Here it is shown how one of 8 crystals of space group Cm that contain arsenic can be found with a band gap within 0.050 eV of 0.223 eV. Each calculation is made with HSE03 in VASP 6.6.1 and covers a single candidate. For the relaxation of the crystal structures, which was done before these calculations, PBEsol had been used. The following table lists the mean atomic mass of each candidate, which is already known.

| candidate | mean atomic mass (u) |
|---|---|
| AlGaIn2Sb3As | 95.8 |
| AlGa3As2P2 | 56.0 |
| Al5As3P2 | 42.2 |
| Al4Sb3As | 68.5 |
| AlInB10As12 | 47.9 |
| GaIn4Sb2As3 | 99.7 |
| AlGaIn2As4 | 78.3 |
| Ga3InAs2P2 | 67.0 |

For crystals of space group Cm that contain arsenic, the mean atomic mass and the band gap have mostly moved in opposite directions in earlier results: a higher mean atomic mass went with a smaller band gap. The next candidate is chosen on this basis.

The calculation is first made for Ga3InAs2P2, giving 1.478 eV.

The result lies above the target. For this reason GaIn4Sb2As3 is taken next, as its mean atomic mass is higher (99.7 u). A value of 0.228 eV is obtained.

Since the result is close enough to the target, 0.223 eV, this crystal is taken as the answer.